I search 11 crystals that contain scandium for a Debye temperature of 780.49 K ± 20.00 K, calculating one candidate after another with PET-OMat-S in UPET 0.3.1.

The mean atomic mass is already known for each candidate, as listed below.

| candidate | structure | mean atomic mass (u) |
|---|---|---|
| Sc3AlN4 | Cmmm | 27.2 |
| Y4Sc2InBN8 | Pm | 42.7 |
| Sc2AlInN4 | Cm | 36.0 |
| Sc7GaN8 | P2/m | 31.0 |
| ScIn2N3 | P-3m1 | 52.8 |
| ScHfCo2 | P4/mmm | 85.3 |
| ScCuTeS | Pmm2 | 67.0 |
| ErSc | WC type | 106.1 |
| Sc7V | P-6m2 | 45.7 |
| LiScTeS | Pmm2 | 52.9 |
| ScIn5N6 | P-4m2 | 58.6 |

Among crystals that contain scandium, a higher mean atomic mass has mostly gone with a lower Debye temperature in earlier results. This guides which candidate I try next.

Starting with Sc3AlN4, I obtain 875.83 K. Above the target, so the next candidate should have a higher mean atomic mass. Sc2AlInN4, at 36.0 u, gives 697.31 K. A straight line through the last two results puts the target at a mean atomic mass of about 31.9 u. Of those left, Sc7GaN8 comes nearest (31.0 u), and it gives 790.48 K. This crystal meets the target, which ends the search after three runs.